Search among crystals that contain scandium for a wanted Debye temperature

Calculations with PET-OMat-S in UPET 0.3.1 were run one candidate at a time to find which of 15 crystals that contain scandium had a Debye temperature of 196.97 K, within 20.00 K.

Before the search began, we collected the volume per atom of each candidate from earlier calculations, as shown in the table.

| candidate | volume per atom (Å³) |
|---|---|
| YScN2 (I4_1/amd) | 13.2 |
| ScCuSe2 (I-42d) | 24.6 |
| ScNi2RuO6 (R3) | 10.9 |
| Y3Sc4AlN8 (Pm) | 12.5 |
| YSc3Pt4Bi4 (P-43m) | 23.8 |
| ScAl2GaN4 (P-42m) | 11.9 |
| Sc2Al3InN6 (C2/m) | 10.9 |
| KScTi2O6 (P4/mmm) | 11.6 |
| Sc2InN3 (P-3m1) | 12.0 |
| ScCd2 (I4_1/amd) | 22.0 |
| ScAlAs2 (P3m1) | 26.2 |
| ScGa3 (Cu3Au type) | 17.5 |
| Y6ScAlN8 (C2/m) | 13.6 |
| Sc3AlIn2N6 (C2/m) | 11.6 |
| ScGeSbSe4 (Cmme) | 25.3 |

Among crystals that contain scandium, earlier results indicated that the Debye temperature was mostly lower where the volume per atom was larger. The search was guided by this.

The first candidate was KScTi2O6, whose Debye temperature came out at 605.73 K.

Because the last result was too high, YSc3Pt4Bi4, with a larger volume per atom of 23.8 Å³, was calculated next and gave 235.94 K.

A linear estimate based on the last two results gave a volume per atom of about 25.1 Å³. ScGeSbSe4, with 25.3 Å³, came nearest of the candidates left and gave 268.11 K.

Against expectation from the rule of thumb, the value for ScGeSbSe4 moved away from the target, so other factors besides volume per atom played a part. The search was continued. With the result too high, we chose ScAlAs2, whose volume per atom of 26.2 Å³ was larger. Its calculation gave 216.91 K.

That result matched 196.97 K within the tolerance, so the search stopped after four runs.